Which of 15 crystals of three elements has a minimum direct gap of 1.00 eV, within 0.10 eV? The minimum direct gap is calculated for one candidate at a time with LDA in CP2K. The geometries were taken from an earlier relaxation with r2SCAN.

The known mean atomic masses of the candidates are as follows.

| candidate | mean atomic mass (u) |
|---|---|
| Al3GaSb4 (Cc) | 79.71 |
| ZnGeN2 (R-3m) | 41.51 |
| Al2GaN3 (C222) | 27.62 |
| MgInBr3 (Pnma) | 75.77 |
| YIn5N6 (P31m) | 62.25 |
| Sc4GaN5 (R-3m) | 31.96 |
| AlCuS2 (I-42d) | 38.66 |
| Al6MoO12 (R-3) | 23.68 |
| CaCO3 (Pnma) | 20.02 |
| Ga7As5P2 (R3m) | 66.04 |
| Al5GaN6 (P-6m2) | 24.06 |
| Si7Ge4Sn (Cm) | 50.49 |
| Cd2SnO4 (Pbam) | 58.22 |
| Si3Ge3N8 (Pm) | 29.59 |
| ScAl5N6 (P3m1) | 21.99 |

Within crystals of three elements, earlier work shows that a smaller minimum direct gap is mostly found together with a higher mean atomic mass, and candidates are chosen accordingly.

1. AlCuS2 is taken first. Its minimum direct gap is 1.63 eV.
2. The result exceeds the target. The next candidate is therefore Si7Ge4Sn, whose mean atomic mass is higher at 50.49 u, and it yields 0.39 eV.
3. A linear estimate from the last two results places the target near a mean atomic mass of 44.67 u. The closest remaining candidate is ZnGeN2, at 41.51 u, which yields 0.99 eV.

As the value meets the target of 1.00 eV within the tolerance, the search ends with this crystal.